This memo describes a search for the pressure at which Rb2S (antifluorite) has a volume per atom of 32.399 Å³, within 0.300 Å³. Each run is a calculation with r2SCAN in VASP. The available settings are limited to 0, 2, 4, 6 and 8 GPa, and no runs are possible between or beyond them.

We start at 8 GPa, which gives 30.276 Å³. So far the result is too low. It is known that pressure lowers the volume per atom, and this points to 4 GPa as the next setting. That run gives 33.377 Å³. The straight line through the last two points crosses the target at about 5.3 GPa. Running at 6 GPa, the closest available setting, gives 31.649 Å³. No available setting meets the tolerance. The target of 32.399 Å³ lies between the results for the neighbouring settings 4 GPa and 6 GPa, but neither result is close enough. The nearer one is 6 GPa, at 31.649 Å³. A straight line between the two results reaches 32.399 Å³ at about 5.1 GPa.